Which of 10 crystals with the rock-salt structure had a minimum direct gap of 9.2 eV, within 0.2 eV? We calculated one candidate after another with PBEsol in Elk 10.4.9. Structural relaxation had been done separately, with r2SCAN.

The known mean atomic mass of all candidates is given below.

```
candidate	mean atomic mass (u)
MgO	20.15
LiF	12.97
SrTe	107.61
LiCl	21.20
CaO	28.04
SrS	59.84
CaTe	83.84
CaS	36.07
CaSe	59.52
GeTe	100.11
```

For crystals with the rock-salt structure, a higher mean atomic mass had mostly come with a smaller minimum direct gap in earlier results, so the search followed that trend.

The search began with SrTe, at 2.4 eV. Too low: the next choice was LiF, whose mean atomic mass was lower at 12.97 u. The result was 9.2 eV. This was the crystal the search had been looking for, found after two runs.